We want the pressure at which the lattice parameter a of In2AgAu2 (P3m1) comes to 3.009 Å, give or take 0.003 Å. Calculations with PBE+D3(BJ) in VASP should tell us. For this study, runs are limited to 0, 2, 4 and 6 GPa, with nothing in between.

Our first run is at 0 GPa. It comes out at 3.046 Å.

So far the result is too high. We know that pressure usually shortens the lattice parameters, so that points to 2 GPa as the next setting. It gives 3.026 Å.

From the last two runs, a linear estimate lands at about 3.7 GPa. The closest setting we can use is 4 GPa. Result: 3.007 Å.

That is inside the tolerance, so the search stops here after three runs.